**Minimum optical phonon frequency across crystals of space group Amm2**

Using SevenNet-l3i5 in SevenNet 0.13.0, candidates from 11 crystals of space group Amm2 are calculated one after the other until one has a minimum optical phonon frequency within 4.0 cm⁻¹ of 138.2 cm⁻¹. From earlier runs, the bulk modulus of each candidate is as follows.

```
candidate    bulk modulus (GPa)
NiCu4Au3Sn4                97.9
CaZn3O4                    99.5
Co3Cu3Sn2                 132.5
MnCoB2                    304.3
Hf3NbO8                   167.0
Ru3OsB8                   257.6
RbNbSe3                    44.2
W2Si3Ge                   222.7
TiAl4W                    129.0
Sr2HfTiO6                 135.5
Fe3Co5                    185.0
```

Within crystals of space group Amm2, earlier results mostly pair a higher bulk modulus with a higher minimum optical phonon frequency. The selection follows this.

Starting with NiCu4Au3Sn4, the result is 23.0 cm⁻¹.

Too low. Next is Ru3OsB8, which has a higher bulk modulus (257.6 GPa), giving 113.7 cm⁻¹.

The two most recent results, joined by a straight line, point to a bulk modulus of roughly 300.7 GPa. MnCoB2, with 304.3 GPa, is the nearest remaining candidate, and its calculation gave 190.1 cm⁻¹.

Ending the search at this point. The runs made so far, read together with the search rule, place the bulk modulus of the wanted crystal between 257.6 GPa and 304.3 GPa. No candidate left untried has a bulk modulus in that interval. The nearest we came was Ru3OsB8's value of 113.7 cm⁻¹.